Among 11 scandium-doped crystals that contain oxygen, we look for one with a change in volume per atom of -2.404 %, within 0.200 %, calculating the change in volume per atom with PBE in VASP for one candidate at a time.

The following table collects the distance to the site's neighbours for each candidate, as obtained in earlier calculations.

| candidate | crystal structure | defect | mean distance to neighbours (Å) |
|---|---|---|---|
| Zr3HfO8 | Amm2 | Sc-doped, cell of 24 atoms | 2.11 |
| La2O3 | Ia-3 | Sc-doped, cell of 40 atoms | 2.23 |
| MgAlInO4 | R3m | Sc-doped, cell of 28 atoms | 2.01 |
| TiGeO4 | Cmmm | Sc-doped, cell of 24 atoms | 2.08 |
| AlGaAg2O4 | P-3m1 | Sc-doped, cell of 32 atoms | 2.10 |
| HfO2 | I4_1/amd | Sc-doped, cell of 30 atoms | 2.12 |
| Y4ZrHfO10 | Amm2 | Sc-doped, cell of 32 atoms | 2.19 |
| ZrHfO4 | P-4m2 | Sc-doped, cell of 24 atoms | 2.10 |
| BaSn2PbO6 | I-42m | Sc-doped, cell of 30 atoms | 2.12 |
| Ba2ZrTiO6 | Fm-3m | Sc-doped, cell of 40 atoms | 2.10 |
| Ba2SrTi3O9 | Amm2 | Sc-doped, cell of 30 atoms | 2.11 |

We are guided by earlier results for scandium-doped crystals that contain oxygen, in which a larger distance to the site's neighbours mostly came with a smaller change in volume per atom. The search starts with Sc-doped Ba2SrTi3O9, which gives 1.264 %. Being above the target, this calls for a candidate with a larger distance to the site's neighbours. Sc-doped La2O3, at 2.23 Å, gives -2.373 %. This is within the tolerance of the target value, so this crystal is the one we were looking for, found after two runs.